This entry records a search over strain along [1-100] under uniaxial stress for ScAlN2 (R3m). The target is a uniaxial stress of 3.1 GPa, within 0.3 GPa, and each run is a PBEsol calculation in Quantum ESPRESSO. The available runs cover -1.6, -0.8, +0.8 and +1.6 % and nothing in between.

The run at +0.8 % comes out at 1.6 GPa. With the value too low, I used what is known from physics: more stretching needs more tensile stress. That pointed me to +1.6 %, and the run gave 3.2 GPa. This result meets the target within the tolerance, and two runs were enough.